**Finding a suitable band gap among crystals of space group Cmmm that contain fluorine**

We ask which of 11 crystals of space group Cmmm that contain fluorine has a band gap of 5.75 eV, within 0.10 eV. The band gap is calculated with PBE in CP2K, one candidate at a time.

Earlier calculations provide the mean nearest-neighbour distance for all of the candidates, summarised in the table that follows.

```
candidate	mean nearest-neighbour distance (Å)
CaZnF4	2.10
LaSc2F9	2.07
NaAsF4	2.10
Cd2SnF6	2.42
Sc2InF9	2.04
YSc2F9	2.05
Sc2BiF9	2.06
MgHgF4	2.10
LuSc2F9	2.04
CaHgF4	2.30
CuBiF4	2.15
```

The choice of candidates is guided by earlier results for crystals of space group Cmmm that contain fluorine, in which a larger mean nearest-neighbour distance usually came with a smaller band gap.

Starting with YSc2F9, we obtain a band gap of 6.08 eV.

Being above the target, this result leads us to LaSc2F9, which has a larger mean nearest-neighbour distance of 2.07 Å. The calculation returns 5.78 eV.

That crystal meets the target within the tolerance, so the search concludes here, having taken two runs.